Question: at which biaxial strain in the (11-20) plane does the minimum optical phonon frequency of MoS2 (P6_3/mmc) reach 40 cm⁻¹, within 1 cm⁻¹? Calculations with PBE+D3(BJ) in GPAW 26.7.0 answer it. Runs are available only at -1, 0, +1 and +2 %.

The search starts at 0 %. The result is 36 cm⁻¹. That is too low. One run does not show which way to go. A second run is made at -1 %. It gives 39 cm⁻¹. This is within the tolerance. The search ends.